Films that contain lead: crystal with a given electron affinity

Task: among 9 films that contain lead, find one with an electron affinity of 3.188 eV (tolerance 0.030 eV). Method: HSE03, in VASP, one candidate per run. Before these calculations, the structures had been relaxed with PBE. Values of band gap from earlier calculations are as follows.

| candidate | crystal structure | film | band gap (eV) |
|---|---|---|---|
| Mg4SnPb(110) | – | 10 Å, Sn at the surface | 0.25 |
| SnPbSeS(11-20) | R3m | 6.4 Å | 0.69 |
| Pb3TeSe2(100) | Immm | 6.4 Å | 1.57 |
| GePbSe2(110) | P4/mmm | 14.9 Å | 0.77 |
| Pb5TeS4(11-20) | R-3m | 4.3 Å | 2.08 |
| SnPb2TeS2(11-20) | P3m1 | 4.3 Å | 1.76 |
| Pb2SeS(11-20) | R-3m | 8.6 Å | 1.74 |
| Pb3Te2S(10-10) | P-3m1 | 7.8 Å | 0.89 |
| SnPbSe2(11-20) | R-3m | 4.3 Å | 1.66 |

Earlier results for films that contain lead show that those with a larger band gap mostly have a smaller electron affinity. This guides the choice among the candidates.

Run 1, Mg4SnPb(110): 3.450 eV. Too high. Next candidate, larger in band gap: SnPbSeS(11-20) (0.69 eV), with 3.875 eV. Result for SnPbSeS(11-20): further from the target, against expectation from band gap. The search continues nonetheless. Since the last result is too high, the next candidate has a larger band gap: Pb5TeS4(11-20), at 2.08 eV, giving 3.055 eV. A straight line through the last two results puts the target at a band gap of about 1.85 eV. Nearest among those left: SnPb2TeS2(11-20) (1.76 eV), which gives 3.187 eV. The result matches the target 3.188 eV, so this is the crystal looked for. The search stops after four runs.